**Candidate crystals of three elements for a prescribed cohesive energy**

We seek a crystal with a cohesive energy of 4.849 eV/atom, within 0.050 eV/atom, among 12 crystals of three elements. Each candidate is calculated in turn with AFQMC, using the unnamed plane-wave code. The crystal structures were relaxed beforehand with HSE06. For each candidate the mean atomic mass is known in advance, as listed below.

```
candidate        mean atomic mass (u)
MgZnO2 (P3m1)                   30.42
CdCN2 (R-3m)                    38.11
GeSiC2 (P-4m2)                  31.18
SrMgO2 (P4/mmm)                 35.98
ZnSiP2 (P-4m2)                  38.85
ZnCN2 (R-3m)                    26.35
AlAgS2 (P3m1)                   49.74
GaCuO2 (R-3m)                   41.32
MgGeS3 (R-3)                    38.62
Ga2SbP (P-4m2)                  73.05
CaCu2S2 (P-3m1)                 46.26
AlAuS2 (P3m1)                   72.02
```

In crystals of three elements, the cohesive energy and the mean atomic mass have mostly varied in opposite directions in earlier results. The search relies on this tendency when choosing candidates.

1. The calculation begins with GaCuO2 and yields 4.597 eV/atom.
2. The value falls short of the target, so the search moves to a lower mean atomic mass. The next candidate, SrMgO2, has 35.98 u. It yields 4.823 eV/atom.

It meets the target of 4.849 eV/atom within the tolerance. The search ends after two runs.